## Pressure as a control parameter for the density of FeC5O5 (C2/c)

The density of FeC5O5 (C2/c) was calculated with VASP at the HSE06+D3 level for several values of the pressure, until a value of 2.280 g/cm³ was reached within 0.030 g/cm³. Only the settings 0, 2, 4 and 6 GPa could be sampled in the calculations.

The search was started at 0 GPa, where 1.861 g/cm³ was found. The value obtained so far was too low. Since pressure raises the density, the search moved to 2 GPa, which gave 2.136 g/cm³. The last step went in the right direction but not far enough, so 6 GPa was tried next. It gave 2.417 g/cm³. A linear estimate from the previous two runs suggests 4.0 GPa. Accordingly, 4 GPa was chosen as the nearest available setting, yielding 2.296 g/cm³. Agreement within the tolerance was thereby reached after four runs, and the search was ended.